Target: a minimum direct gap of 2.1 eV, within 0.1 eV. The candidates are 9 crystals of space group P3m1. We run GLLB-SC calculations in GPAW 26.7.0, one crystal after another. Structure relaxation was done separately, with PBE. The mean atomic mass is already known for every candidate. It is listed below.

```
candidate   mean atomic mass (u)
Zn2Hg2SeS3                 88.39
ScInN2                     46.95
ScGaN2                     35.67
ZnCd3SeS3                  72.22
Sc3Al2BN6                  23.64
ScAlN2                     24.99
ZnBeO2                     26.60
HgPbS2                    117.98
ScBN2                      20.95
```

Among crystals of space group P3m1, a higher mean atomic mass mostly goes with a smaller minimum direct gap. This comes from earlier results. It helps us pick the next candidate.

1. First up is HgPbS2, with a minimum direct gap of 1.6 eV.
2. This is too low. So we pick a crystal with a lower mean atomic mass: Zn2Hg2SeS3, at 88.39 u. It gives 0.9 eV.
3. The result for Zn2Hg2SeS3 does not follow the trend. The mean atomic mass is not the only thing that counts. Since the value is too low, we look for a lower mean atomic mass. ZnCd3SeS3 has 72.22 u. It gives 2.2 eV.

This crystal meets the target of 2.1 eV within the tolerance. We stop here, after three runs.